Which of 14 crystals that contain silicon has a minimum direct gap of 4.59 eV, within 0.20 eV? The minimum direct gap is calculated with PBE0 in VASP 6.6.1, one candidate at a time. Before these calculations, each structure was relaxed with PBEsol. Known mean atomic mass of the candidates:

| candidate | mean atomic mass (u) |
|---|---|
| TiSi2O6 (C2) | 22.23 |
| Mg4TiSiO8 (F-43m) | 21.51 |
| Si3Ge5 (P3m1) | 55.93 |
| TiSiC2 (P3m1) | 24.99 |
| SiGe5N8 (I-4) | 35.95 |
| Hf3SiO8 (Cmmm) | 57.63 |
| Zr2TiSiO8 (Cmm2) | 32.20 |
| Mg3CdSiSnO8 (R3m) | 32.87 |
| TiSiO4 (Cmmm) | 23.32 |
| TiSi2O6 (C222) | 22.23 |
| SiGe15 (Pm) | 69.85 |
| SiO2 (Fddd) | 20.03 |
| YScSi2O7 (C2) | 27.46 |
| TiSi2C3 (P3m1) | 23.34 |

In earlier results for crystals that contain silicon, the minimum direct gap is mostly smaller where the mean atomic mass is higher. Candidates are chosen accordingly.

The first candidate is YScSi2O7, with a minimum direct gap of 7.57 eV. Too high, hence a higher mean atomic mass. Si3Ge5, at 55.93 u, gives 1.71 eV. The result is too low, so SiGe5N8 follows, with a lower mean atomic mass of 35.95 u. It yields 4.47 eV. With the result inside the tolerance of the target, this crystal is the one sought. The search took three runs.